I want to find which of the 14 crystals of four elements reaches a formation energy of −1.14 eV/atom, within 0.07 eV/atom. To answer this I calculate one candidate at a time with LDA in CP2K.

Earlier calculations give the volume per atom for each candidate, as follows.

```
candidate,structure,volume per atom (Å³)
MgCdHgS3,P3m1,23.9
In2SnTe2Se2,R3m,27.0
Sb4Te4SeS,P2/m,29.0
GaIn3Te2Se2,P3m1,30.1
Sn2Pb6TeSe7,Pm,27.3
Y2ScGaN4,R-3m,12.0
CoNiSi2Ge2,R3m,13.3
SiGeSn2O8,Immm,10.0
SiGe3N4O2,P1,12.8
YGeSb3Te7,P3m1,30.5
ZnCd2HgTe4,Pm,32.0
ScGaCu2O4,P-3m1,11.5
Zn3HgTe3S,Pmm2,26.5
Sc2AlGaN4,C2/m,9.8
```

Among crystals of four elements, a larger volume per atom has mostly gone with a higher formation energy in earlier results, so I chose the next candidate on that basis. First run: Sn2Pb6TeSe7, giving −0.46 eV/atom. That is too high, so the next candidate should have a smaller volume per atom. I chose MgCdHgS3, whose volume per atom is 23.9 Å³. It gives −0.79 eV/atom. Since the result is above the target, I picked a crystal with a smaller volume per atom: CoNiSi2Ge2, at 13.3 Å³. It gives −0.29 eV/atom. The result for CoNiSi2Ge2 moved away from the target, against the rule of thumb, so volume per atom is not the only factor. I continue the search. Since the result is above the target, I picked a crystal with a smaller volume per atom: Sc2AlGaN4, at 9.8 Å³. It gives −1.65 eV/atom. Linear estimate from the last two results: a volume per atom of about 11.1 Å³. Nearest remaining candidate: ScGaCu2O4, with 11.5 Å³. Result: −2.06 eV/atom. The rule of thumb fails for ScGaCu2O4, whose result is further from the target. I note that volume per atom is not decisive and go on. Since the result is below the target, I picked a crystal with a larger volume per atom: SiGe3N4O2, at 12.8 Å³. It gives −1.17 eV/atom. That matches the target of −1.14 eV/atom, and the search ends after six runs.